Searching over strain along [11-20] under uniaxial stress for a target minimum direct gap in BN (P6_3/mmc)

At which strain along [11-20] under uniaxial stress does the minimum direct gap of BN (P6_3/mmc) come to 3.947 eV, within 0.004 eV? I answered this with SCAN calculations in GPAW. The geometries were relaxed with rev-vdW-DF2 in a separate step before I ran these calculations. The available settings are 0, +0.8, +1.6 and +2.4 %. No runs are possible between or beyond these values.

The first run, at 0 %, gave 4.032 eV. The first run, made at the limit of the available settings, produced a value that was too high. All remaining candidates therefore lay on one side of it, and of these I took +1.6 %, which gave 3.974 eV. A straight line through the last two runs reaches the target at about +2.34 %. The nearest setting available is +2.4 %, and it gave 3.948 eV. Since this lies within the tolerance, no further runs were needed. The search took three runs in total.